## Finding a crystal with a target mean nearest-neighbour distance among crystals of three elements

Using CP2K 2026.2 at the PBEsol level, I search 9 crystals of three elements for a mean nearest-neighbour distance of 2.208 Å, with a tolerance of 0.020 Å, calculating one candidate at a time. I use the known mean atomic mass of the candidates, given below, to guide the search.

```
candidate	structure	mean atomic mass (u)
Si4GeSn3	Cm	67.64
LaRhGe3	I4mm	91.94
TiMoC	P31m	51.94
YAg3C	Pm-3m	84.91
Ge18SnC5	P31m	61.92
La2Y2O	P4/mmm	94.33
Ru2SiGe	Pmn2_1	75.71
Cd3Te2Se	Imm2	111.90
ScNbO4	P-4m2	33.64
```

In earlier results for crystals of three elements, candidates with a higher mean atomic mass mostly showed a larger mean nearest-neighbour distance. I choose the next candidate accordingly.

The first candidate is Cd3Te2Se, for which I obtain 2.719 Å. Too high. A crystal with a lower mean atomic mass comes next, namely Ge18SnC5 at 61.92 u, which gives 2.202 Å. I find the target of 2.208 Å met by Ge18SnC5, with 2.202 Å, after two runs.